The question is which of 12 crystals of space group R-3m that contain nitrogen has a mean nearest-neighbour distance of 2.21 Å, within 0.01 Å. We calculate the mean nearest-neighbour distance one candidate at a time, with SevenNet-l3i5 in SevenNet. We already know the mean atomic mass of all candidates, as follows.

```
candidate   mean atomic mass (u)
Zr2HfTi2N5                    53
ZrSi3N4                       29
HfGeN2                        70
NbCrN2                        43
CaCN2                         20
MgSiN2                        20
YScGaInN4                     47
Hf2SiGe3N8                    51
TiGeN2                        37
Mg3ZnSi4N8                    23
Zr2Hf2C3N                     74
ZrGeN2                        48
```

For crystals of space group R-3m that contain nitrogen, earlier results suggest that where the mean atomic mass is higher, the mean nearest-neighbour distance is mostly larger as well. That points us toward the next candidate. For CaCN2, the first candidate, the mean nearest-neighbour distance is 1.55 Å. Since the value is too low, we pick a candidate with a higher mean atomic mass. That is HfGeN2, at 70 u, which yields 2.29 Å. Since the value is too high, we pick a candidate with a lower mean atomic mass. That is Hf2SiGe3N8, at 51 u, which yields 1.99 Å. Too low. The next candidate, Zr2HfTi2N5, has a higher mean atomic mass of 53 u and gives 2.21 Å. This crystal satisfies the requirement, and we can stop after four runs.